Matching a desired density within a set of crystals of three elements

The question here is which of 11 crystals of three elements has a density of 4.381 g/cm³, within 0.400 g/cm³. The density is calculated with SevenNet-l3i5 in SevenNet, one candidate at a time.

Below we list the mean atomic mass of all candidates, which is already known.

| candidate | structure | mean atomic mass (u) |
|---|---|---|
| Ti4C3N | R-3m | 30 |
| PdTeSe | C2/m | 104 |
| TiSnS4 | Pc | 49 |
| Ge2N2O | Imm2 | 38 |
| InCoAu2 | P3m1 | 142 |
| PtIrSi | half-Heusler | 138 |
| LuVO3 | Imma | 55 |
| HfTaF6 | Fm-3m | 59 |
| Ni3RuSi8 | P4/mmm | 42 |
| TiNbC2 | R-3m | 41 |
| K2CaF4 | I4/mmm | 28 |

For crystals of three elements, a higher mean atomic mass mostly goes with a higher density, as earlier results show. We use this to choose among the candidates. The search opens with K2CaF4, whose density is 2.386 g/cm³. Since the result is too low, we move to TiSnS4, whose mean atomic mass of 49 u is higher. Its result is 4.118 g/cm³. That settles the search: this crystal is the one that was looked for.